Target: a work function of 4.57 eV ± 0.05 eV, sought among 11 films that contain phosphorus. Each candidate is a separate PBEsol calculation in VASP 6.6.1. The table below lists the mean nearest-neighbour distance of each candidate, taken from earlier calculations.

<table>
<tr><th>candidate</th><th>crystal structure</th><th>film</th><th>mean nearest-neighbour distance (Å)</th></tr>
<tr><td>ScP(001)</td><td>rock salt</td><td>15.8 Å</td><td>2.60</td></tr>
<tr><td>CrP(100)</td><td>–</td><td>8 Å, P at the surface</td><td>2.28</td></tr>
<tr><td>W3BiP2(100)</td><td>–</td><td>8 Å, Bi at the surface</td><td>2.53</td></tr>
<tr><td>Co2P(001)</td><td>Pnma</td><td>13.1 Å</td><td>2.17</td></tr>
<tr><td>Ga3Bi2P(110)</td><td>–</td><td>13 Å, P at the surface</td><td>2.56</td></tr>
<tr><td>Ag3SnP7(010)</td><td>P2_1/m</td><td>5.5 Å</td><td>2.28</td></tr>
<tr><td>AlP(11-20)</td><td>NiAs type</td><td>10.7 Å</td><td>2.44</td></tr>
<tr><td>CaPd2AsP(100)</td><td>–</td><td>9 Å, P at the surface</td><td>2.49</td></tr>
<tr><td>Rh2P(111)</td><td>antifluorite</td><td>12.7 Å</td><td>2.36</td></tr>
<tr><td>Y2Al3AsP(001)</td><td>–</td><td>14 Å, P at the surface</td><td>2.66</td></tr>
<tr><td>HfCu2P2(0001)</td><td>P-3m1</td><td>12.1 Å</td><td>2.31</td></tr>
</table>

Earlier work on films that contain phosphorus suggests that their mean nearest-neighbour distances and work functions mostly move in opposite directions, a larger mean nearest-neighbour distance going with a smaller work function. That guided the selection here.

The first candidate is AlP(11-20), with a work function of 5.50 eV. With the result too high, the next choice is ScP(001), which has a larger mean nearest-neighbour distance (2.60 Å). The calculation gives 4.53 eV. This crystal meets the target within the tolerance, and the search finished after two runs.